## Density of Pd3P (Pnma) as a function of strain along [010] under uniaxial stress

The strain along [010] under uniaxial stress at which Pd3P (Pnma) attains a density of 10.264 g/cm³, within 0.005 g/cm³, is sought through calculations with PET-OMAD-S in UPET. Results are available solely for -1.6, -0.8, 0, +0.8 and +1.6 %.

The first run, at +0.8 %, gives 10.215 g/cm³.

The result is too low, and because stretching a crystal usually lowers its density, the correction points toward 0 %. The run there gives 10.241 g/cm³.

By a straight line through the two latest runs, the target lies at about -0.71 %, so -0.8 % is next, giving 10.267 g/cm³.

The result matches the target of 10.264 g/cm³ within the tolerance, so the search ends after three runs.